Pressure needed for a chosen lattice parameter a in AlPt (P2_13)

This search finds the pressure for which the lattice parameter a of AlPt (P2_13) equals 4.871 Å within 0.003 Å. Calculations: r2SCAN, GPAW. We can only run the calculations at 0, 2, 4 and 8 GPa.

Starting at 4 GPa yields 4.857 Å.

The value so far is too low. Since pressure usually shortens the lattice parameters, the next setting is 2 GPa. It gives 4.872 Å. This is within the tolerance, so the search ends.